We look for a crystal among 11 crystals that contain carbon with a band gap of 1.2 eV, to within 0.3 eV. Each candidate is calculated separately, using mBJ in VASP. We did not relax the structures with the same method: that step was done with PBEsol. We already have the mean atomic mass for all candidates, as listed here.

```
candidate  structure  mean atomic mass (u)
TaBC2         P6_3mc                 53.95
Li2CO3          C2/c                 12.31
ZrSiC2        P6_3mc                 35.83
NbBC2         P6_3mc                 31.93
CO2           P6_222                 14.67
TiSi2C3         P3m1                 23.34
Si5SnC6           Cm                 27.60
CdFeC2O6         R-3                 28.83
CaC2          I4/mmm                 21.37
SiSnC2         P-4m2                 42.70
Si15C           Amm2                 27.08
```

For crystals that contain carbon, earlier results suggest that the band gap is mostly smaller when the mean atomic mass is higher. The choice of candidates follows this trend.

Our first calculation, for CO2, gives a band gap of 7.8 eV.

The result is above the target. We move to a crystal with a higher mean atomic mass, ZrSiC2 at 35.83 u, and obtain 1.2 eV.

That settles it after two runs: this crystal is the one we were looking for.